At which strain along [010] under uniaxial stress does the volume per atom of HfTaMoC3 (C2/c) reach 11.436 Å³, within 0.010 Å³? To answer this, calculations with PBE in VASP 6.6.1 are run at several settings. The settings available for the runs are limited to -2, -1, 0, +1 and +2 %.

We begin at -2 %, where the calculation yields 11.212 Å³. The result up to this point is too low. It is known that stretching a crystal usually gives it more volume, so the setting has to be shifted accordingly, and with -1 % the calculation gives 11.271 Å³. A straight line through the last two runs reaches the target at about +1.8 %. The nearest available setting is +2 %, and there the result is 11.441 Å³. This lies within the tolerance of the target, so the search ends here.